## Searching crystals of space group I-43d for a chosen density

We search 11 crystals of space group I-43d for one with a density of 8.46 g/cm³, within 0.10 g/cm³. One candidate at a time is calculated with PBEsol in VASP.

The table below lists the mean atomic mass of each candidate, which is already known.

| candidate | mean atomic mass (u) |
|---|---|
| Zn | 65.4 |
| In4Si3O12 | 38.7 |
| Ge3N4 | 39.1 |
| Ge3As4 | 73.9 |
| La2C3 | 62.8 |
| Ba4Sb3 | 130.7 |
| Si3N4 | 20.0 |
| Ba4As3 | 110.6 |
| La4Pb3 | 168.2 |
| La4Bi3 | 168.9 |
| La3Pt3Sb4 | 148.9 |

For crystals of space group I-43d, earlier results give a useful rule: when the mean atomic mass is higher, the density is mostly higher too. The choice below follows this rule. Candidate 1 is Ba4As3, with a calculated density of 5.44 g/cm³. To raise the result, we choose a higher mean atomic mass. The candidate La4Bi3 (168.9 u) gives 8.53 g/cm³. The value is within the tolerance. This crystal is therefore the one sought, and the search ends after two runs.